# Selecting among films that contain magnesium by electron affinity

The question is which of 12 films that contain magnesium has an electron affinity of 2.12 eV, within 0.09 eV. The electron affinity is calculated with r2SCAN in the unnamed code, for one candidate at a time. The crystal structures had been relaxed with PBEsol before these calculations. Earlier calculations give the band gap for every candidate. They are listed below.

```
candidate	crystal structure	film	band gap (eV)
MgGaInO4(11-20)	R3m	5.0 Å	2.126
MgZn2CuO4(110)	–	8 Å, Mg at the surface	1.359
MgZn4Se4S(11-20)	R3m	8.0 Å	2.708
MgZnO2(11-20)	P3m1	8.2 Å	2.459
MgZn4O5(100)	I-4	10.8 Å	1.598
MgCdSeS(11-20)	P3m1	4.2 Å	3.265
Mg5Se2S3(010)	Cm	8.2 Å	3.630
Mg2Zn3S5(11-20)	R3m	3.9 Å	3.629
Mg9Zn4Sn2O15(100)	–	13 Å, Sn at the surface	0.943
MgZn3O4(010)	Cm	8.1 Å	2.190
MgO(10-10)	–	12 Å, Mg at the surface	3.725
MgZn2CdS4(11-20)	P3m1	7.8 Å	2.976
```

Earlier results for films that contain magnesium show that those with a larger band gap mostly have a smaller electron affinity. This guides the choice. The search begins with MgZn2CuO4(110), which gives 3.51 eV. This is too high. So the next candidate should have a larger band gap. It is MgZn2CdS4(11-20), with a band gap of 2.976 eV. It gives 3.42 eV. The value is too high. So the search moves to a larger band gap. The next candidate is MgO(10-10) (3.725 eV), which gives 1.76 eV. By a linear estimate, the target needs a band gap of about 3.563 eV. Among the remaining crystals, Mg2Zn3S5(11-20) is closest (3.629 eV). It gives 2.97 eV. This lies above the target. A crystal with a larger band gap is tried next: Mg5Se2S3(010), at 3.630 eV. The result is 2.95 eV. No crystal met the target. The search rule and the computed values together suggest a band gap of 3.630 eV to 3.725 eV. Every untried candidate lies outside this range. In total, five runs were made. The closest result was 1.76 eV, obtained for MgO(10-10).